Finding the share of Cd replaced by Mg that gives CdPbO2 (P4mm) a chosen volume per atom

The task: find the share of Cd replaced by Mg at which CdPbO2 (P4mm) has a volume per atom of 18.146 Å³, to within 0.020 Å³. We compute with rVV10 in the unnamed plane-wave code. The set of possible settings consists of 0, 33.3, 50, 83.3 and 100 % and nothing in between.

The first run, at 83.3 %, gives 18.214 Å³.

Since the value is too high and the direction unknown, we add a run at 100 %. It returns 18.137 Å³.

This matches the target 18.146 Å³ within the tolerance, so no further run is needed. The search uses two runs.